The question is which biaxial strain in the (001) plane gives Li4Nb4SO7 (Cm) a band gap of 1.42 eV, with a tolerance of 0.01 eV. BEEF-vdW calculations in VASP settle it. The crystal structures were relaxed beforehand with r2SCAN. Runs are restricted to 0, +0.75, +1.5 and +2.25 %, and the search is confined to these settings.

The search begins at 0 %, with a result of 1.44 eV.

The first run used the setting at one end of the range, and its result was too high. Only settings on one side remain, so the next run used +0.75 %, which gave 1.41 eV.

That result is within the tolerance, and the search stops after two runs.

Exactly 1.42 eV would fall near +0.500 %, interpolated from the runs.